## Adjusting the pressure to reach a target density in ZnSe (zinc blende)

The task was to determine the pressure that brings the density of ZnSe (zinc blende) to 5.36 g/cm³ within 0.02 g/cm³. I used Stillinger-Weber in LAMMPS for this. As it stands, we can compute results at 0, 1, 2 and 4 GPa and at no other settings.

The first run, at 0 GPa, gave 5.26 g/cm³. With the result too low, I relied on the fact that pressure raises the density. That points towards 2 GPa, which gave 5.43 g/cm³.

On a straight line through the two latest runs, the target falls at about 1.2 GPa. The run at 1 GPa, the closest available, gave 5.35 g/cm³. As this is within the tolerance, no further runs were needed. The search took three runs in total.